Target change in volume per atom of NaTaO3 (Pnma): determination of the pressure

At which pressure does the change in volume per atom of NaTaO3 (Pnma) reach -2.889 %, within 0.200 %? Calculations with PET-OMAD-S+D3(BJ) in UPET answer this. The accessible settings are limited to 2, 4, 6 and 8 GPa.

Starting at 2 GPa gives -1.506 %. Since the first run, at an extreme setting, came out too high, only the settings on one side remain. Setting 4 GPa follows and gives -2.894 %. The target of -2.889 % is met at 4 GPa with -2.894 %, after two runs. Interpolated between runs, -2.889 % corresponds to about 3.99 GPa.